The aim is to find the biaxial strain in the (0001) plane at which the strain normal to the plane of Ga4C3 (R-3m) reaches −0.552 %, within 0.070 %. This is determined by a series of PET-OMat-S calculations in UPET 0.3.1. Within this study, a crystal can be evaluated at -1.6, -0.8, +0.8 and +1.6 % only.

The initial setting is −0.8 %. This gives 0.357 %. So far the value is too high. It is known that a crystal that is stretched in a plane usually gets thinner across it. The search therefore moves to +0.8 %, and the result is −0.355 %. According to a linear estimate based on the last two runs, the target should be met at about +1.24 %. At +1.6 %, the nearest setting that can be used, the result is −0.689 %. Although −0.552 % lies between the results for +0.8 % and +1.6 %, which are adjacent among the available settings, neither result falls within the tolerance. Of the two, +1.6 % comes closest, with −0.689 %. Interpolating linearly gives an estimate of about +1.27 %.